## The defect formation energy across bismuth vacancies and the crystal closest to a target

We search 13 bismuth vacancies for a defect formation energy of 2.333 eV, within 0.100 eV, calculating one candidate after another with PET-OMat-S+D3(BJ) in UPET.

Earlier calculations give the maximum shift of a host atom of each candidate. The table below lists them.

```
candidate    crystal structure                                                defect  max. shift of a host atom (Å)
Na3Bi                 P6_3/mmc                          Bi vacancy, cell of 23 atoms                          0.148
BiSbTe2Se                   Cm  Bi vacancy (next to 1 Se and 5 Te), cell of 29 atoms                          0.473
Bi5SbTe6                  P3m1            Bi vacancy (site 2 of 5), cell of 35 atoms                          0.164
Bi3SbTe5S                   Pm            Bi vacancy (site 2 of 3), cell of 29 atoms                          0.277
Bi2Sb2Te5Se                R3m            Bi vacancy (site 1 of 2), cell of 29 atoms                          0.211
BiSbTe3                    R3m                          Bi vacancy, cell of 34 atoms                          0.152
LiRuBi2O6                   R3            Bi vacancy (site 1 of 2), cell of 29 atoms                          0.678
BiBrO                   P4/nmm                          Bi vacancy, cell of 23 atoms                          0.214
Bi3TeSe2                  P3m1            Bi vacancy (site 6 of 6), cell of 35 atoms                          0.190
Bi2SbTe3                  P3m1            Bi vacancy (site 2 of 4), cell of 35 atoms                          0.184
Bi2Sb2Te3S3                R3m            Bi vacancy (next to 6 S), cell of 29 atoms                          0.745
Bi3Te2Se                  P3m1            Bi vacancy (site 2 of 6), cell of 35 atoms                          0.239
Ca2Mg4Bi3As               P3m1            Bi vacancy (site 3 of 3), cell of 29 atoms                          0.357
```

We can use what is known for bismuth vacancies. In earlier results, those with a larger maximum shift of a host atom mostly had a higher defect formation energy, so that is how we pick.

The first candidate is the Bi vacancy in LiRuBi2O6, and its defect formation energy comes out as 4.305 eV. Too high, which points to a smaller maximum shift of a host atom. The Bi vacancy in Ca2Mg4Bi3As, at 0.357 Å, gives 2.373 eV. This is the crystal we were after, found after two runs.